Our question concerns BaCaSeO (P4/mmm): which pressure yields a band gap of 1.410 eV within 0.009 eV? We proceed by running WC calculations in ABINIT. The geometries used here come from an earlier relaxation with PBE. Since calculations could be done at 0, 1.5, 3 and 4.5 GPa only, the question must be answered among these values.

At 0 GPa, the starting point, the result is 1.476 eV. Starting from the end of the range gave a value that was too high. That leaves settings on one side only. With 1.5 GPa the result is 1.433 eV. A straight line through the last two runs reaches the target at about 2.3 GPa. The nearest available setting is 3 GPa, which gives 1.389 eV. The target of 1.410 eV lies between the results for 1.5 GPa and 3 GPa, which are neighbouring settings, but neither result is within the tolerance. The closer of the two is 3 GPa, at 1.389 eV. A straight line between them would reach the target at about 2.3 GPa.